### The biaxial strain in the (001) plane required for a chosen mean nearest-neighbour distance in HfNiSn (half-Heusler)

In this exercise, the biaxial strain in the (001) plane is varied until the mean nearest-neighbour distance of HfNiSn (half-Heusler) equals 2.6626 Å within 0.0020 Å. The values are calculated with PET-OMAD-S using UPET 0.3.1. Only the settings 0, +1.2, +2.4 and +3.6 % may be used for runs. Intermediate values are not accessible.

At 0 %, the initial run gives 2.6165 Å. We know from physics that stretching a crystal usually moves its atoms apart. With the present value too low, the appropriate next setting is +2.4 %, and the calculation there gives 2.6474 Å. A linear estimate from the last two results places the target near +3.6 %. We therefore run at +3.6 %, the nearest setting available, and obtain 2.6635 Å. This lies within the tolerance of the target, and the search ends here after three runs.